Among 9 crystals that contain strontium I want to find one with a shear modulus of 93.31 GPa, within 3.00 GPa. The shear modulus is computed with SevenNet-l3i5 in SevenNet for one candidate after another.

Earlier calculations give me the formation energy for each candidate, as follows.

```
candidate   structure  formation energy (eV/atom)
CsSrFe4As4       C2/m                       -0.39
Sr3HfTi2O9      P-3m1                       -3.21
SrHf2PbO6      P4/mmm                       -2.95
SrMg2Bi2        P-3m1                       -0.56
SrCaHf2O6        Amm2                       -3.36
SrZrAg2Te4       Cmm2                       -0.73
SrCaRu2O6      P4/mmm                       -1.69
Sr4ZrO6          R-3c                       -2.90
Sr3Nb2SnO9     P4/mmm                       -2.56
```

I rely on a pattern seen earlier for crystals that contain strontium: those with a higher formation energy mostly show a lower shear modulus. The first candidate is SrCaRu2O6. It gives 51.01 GPa. That is too low, so I turn to a crystal with a lower formation energy: Sr3HfTi2O9, at -3.21 eV/atom. It gives 95.07 GPa. That is within the tolerance, so this is the crystal I was looking for.